The search covers 12 films that contain germanium, with the aim of finding an ionisation energy of 8.20 eV (tolerance 0.07 eV). Candidates were calculated one after another with PBEsol in GPAW 26.7.0.

The candidates and their band gaps, as obtained in earlier calculations, are as follows.

| candidate | crystal structure | film | band gap (eV) |
|---|---|---|---|
| Si2GeC(100) | Pmn2_1 | 8.2 Å | 0.24 |
| Ge2Sn(11-20) | P-3m1 | 8.4 Å, H-capped | 0.75 |
| SiGe2Sn(010) | Fmm2 | 4.9 Å, H-capped | 1.30 |
| RbGeCl3(100) | P2_1/m | 5.5 Å | 3.85 |
| Ge3Sn(110) | C2/m | 8.0 Å, H-capped | 1.10 |
| Mg2Ge3O8(100) | – | 10 Å, Mg at the surface | 3.19 |
| SiGeO4(100) | Cmmm | 6.1 Å | 3.28 |
| GeSn2Te2Se(11-20) | P3m1 | 8.5 Å | 0.53 |
| GeTe(001) | P4/nmm | 17.7 Å | 0.36 |
| SiGe(10-10) | P6_3mc | 10.2 Å, H-capped | 0.65 |
| Sc2GeS4(100) | I-4m2 | 5.2 Å | 0.95 |
| Ge5Te4S(010) | Cm | 4.1 Å | 0.52 |

Earlier results for films that contain germanium show that those with a larger band gap mostly have a higher ionisation energy. This trend guided the choice of candidates.

1. For Ge3Sn(110), the first candidate, the calculated ionisation energy is 4.71 eV.
2. To raise the result, a candidate with a larger band gap was selected: SiGeO4(100), with 3.28 eV. It gives 8.21 eV.

The result matches the target of 8.20 eV within the tolerance, so this is the crystal sought.